### Target volume per atom for Zn3HgSe2S2 (Cm): search over strain along [100] under uniaxial stress

Calculations with r2SCAN in VASP are used to determine the strain along [100] under uniaxial stress at which the volume per atom of Zn3HgSe2S2 (Cm) equals 22.48 Å³, within 0.01 Å³. Calculations are available only at the following settings: -1.5, -0.75, 0, +0.75 and +1.5 %.

At 0 %, the first run yields 22.62 Å³. It is known that stretching a crystal usually gives it more volume. As the value was too high, the search moved to -1.5 %, and the result was 22.48 Å³. This lies within the tolerance of the target value, and the search ends here.